We look for the pressure at which ZrN (rock salt) has a volume per atom of 11.70 Å³, within 0.02 Å³. All runs use PBEsol in VASP. Only the settings 0, 2.5, 5 and 7.5 GPa are available for runs.

The first run, at 5 GPa, gives 11.60 Å³. So far the result is too low, and pressure lowers the volume per atom. The search therefore moves to 2.5 GPa, giving 11.70 Å³. The run at 2.5 GPa gives 11.70 Å³, which meets the target. The search ends after two runs.